A target Debye temperature among crystals of three elements

One of 14 crystals of three elements is to be found whose Debye temperature is 417.11 K, to within 10.00 K. GAM calculations in VASP treat one candidate at a time.

Earlier calculations give the mean nearest-neighbour distance of each candidate:

```
candidate,structure,mean nearest-neighbour distance (Å)
SrIrAs,P6_3/mmc,2.75
NiPt2Sn,P4/mmm,2.80
Al2CoNi,Heusler,2.49
SrRhAs,P6_3/mmc,2.76
TaAl3Ni2,P4/mmm,2.55
Be3CuS4,P-43m,2.16
AgPN2,I-42d,1.86
SrCa2Se3,P-3m1,3.06
Mg6Se5S,C2/m,2.70
SrCa2S3,P-3m1,2.91
SrB2C2,I4/mcm,1.82
NbAl3Ni2,P4/mmm,2.55
SrCa2Te3,P-3m1,3.29
Mg4Se3S,P-43m,2.54
```

Guide: among crystals of three elements, earlier results link a larger mean nearest-neighbour distance with a lower Debye temperature in most cases.

SrRhAs is calculated first and gives 227.98 K.

Since the value is too low, the next candidate has a smaller mean nearest-neighbour distance: Be3CuS4, with 2.16 Å. Result: 412.65 K.

The search is over: this is the crystal sought. Total: two runs.